Among 11 crystals of space group R-3m, the one with an elastic constant C11 of 102.59 GPa, within 10.00 GPa, is sought. The elastic constant C11 is calculated for one candidate at a time with PET-OMat-S in UPET 0.3.1. For each candidate, the volume per atom has been obtained in earlier calculations. These values are collected in the table below.

| candidate | volume per atom (Å³) |
|---|---|
| CoNi2Ru | 11.8 |
| Ta2Nb3 | 18.3 |
| Ti3Mo2N5 | 9.8 |
| Ta3Al4C6 | 11.4 |
| PdPtSi4 | 15.5 |
| Cu2SbBr | 19.9 |
| Ta4NbC5 | 11.3 |
| Co3Ru2Si10 | 13.8 |
| Y2CN | 15.6 |
| ZrTaGe2 | 19.3 |
| Li4InAgSi2 | 15.5 |

Among crystals of space group R-3m, earlier results indicate that the elastic constant C11 is mostly lower where the volume per atom is larger. This trend was used in selecting candidates.

Starting with Ta2Nb3, a value of 196.86 GPa is obtained.

As the value exceeds the target, a candidate with a larger volume per atom is chosen, namely Cu2SbBr (19.9 Å³), which yields 85.26 GPa.

A straight line through the last two results places the target at a volume per atom of about 19.7 Å³. Of the remaining candidates, ZrTaGe2 (19.3 Å³) comes closest and gives 185.24 GPa.

The search was concluded without a match. The volume per atom required to reach 102.59 GPa was estimated from the preceding results and the guiding rule to lie between 19.3 Å³ and 19.9 Å³, but none of the untried candidates has a value in that range. The nearest value, 85.26 GPa, was found for Cu2SbBr.